One at a time, 14 crystals of space group P-3 are examined with PBEsol in VASP to find a crystal whose band gap comes to 3.82 eV, within 0.20 eV.

For each candidate, the mean nearest-neighbour distance is already known from previous calculations:

| candidate | mean nearest-neighbour distance (Å) |
|---|---|
| ThLi2N2 | 2.1079 |
| CsW3Cl9 | 2.4924 |
| Ba3P6N8O6 | 1.7318 |
| SrAl2Ge2O8 | 1.8007 |
| BaAl2Si2O8 | 1.7277 |
| CsSbP2O8 | 1.7061 |
| Na2TeO3 | 2.0673 |
| BaIn2Si2O8 | 1.7699 |
| Mg4Ta2O9 | 1.9401 |
| Cs2Sn2Pb2O7 | 2.1724 |
| Ta4CN | 2.1549 |
| Y6Fe3Cu | 2.7305 |
| Tl2SnAs2S6 | 2.4526 |
| Na2SnAs2S6 | 2.4315 |

The choice of candidates is guided by a trend seen in earlier results for crystals of space group P-3, in which a larger mean nearest-neighbour distance is mostly accompanied by a smaller band gap. The first candidate is Ba3P6N8O6, whose band gap comes out as 4.49 eV. With the value above the target, SrAl2Ge2O8 is chosen for its larger mean nearest-neighbour distance of 1.8007 Å. Its result is 3.79 eV. This is the crystal the search was meant to find, and it took two runs to reach it.